Using PBEsol in SIESTA, we look for the thickness of a film with (101) faces that brings the minimum direct gap of BaSrH4 (P4/mmm) to 1.316 eV, within 0.070 eV. Here the calculation accepts only a few settings, namely 3.5, 7.1, 10.6 and 14.1 Å.

The first run, at 7.1 Å, gives 2.136 eV.

The value lies above the target. A single run gives no direction, so we add a second run at 10.6 Å, which gives 1.538 eV.

We are moving toward the target, but too slowly. A run further on, at 14.1 Å, gives 1.332 eV.

The result matches 1.316 eV within the tolerance, which ends the search.